This search looked for the biaxial strain in the (001) plane that gave GeS2 (P4_2/nmc) a minimum direct gap of 2.31 eV, within 0.02 eV. The minimum direct gap was calculated with HSE06@PBE, using GPAW. For the geometry, structures that had previously been relaxed with PBE+D3(BJ) were used. Because runs were possible at -4.5, -3, -1.5 and 0 % only, the search was restricted to this set of settings.

The search began at -4.5 %, with a result of 2.75 eV. With the first result too high at the outermost setting, only one direction was left to search. I then ran -1.5 %, and it gave 2.48 eV.

From a straight line through the two most recent runs, the target lay at about +0.4 %. The next run was made at 0 %, the nearest available setting, and gave 2.30 eV. This was within the tolerance of the target, so the search ended.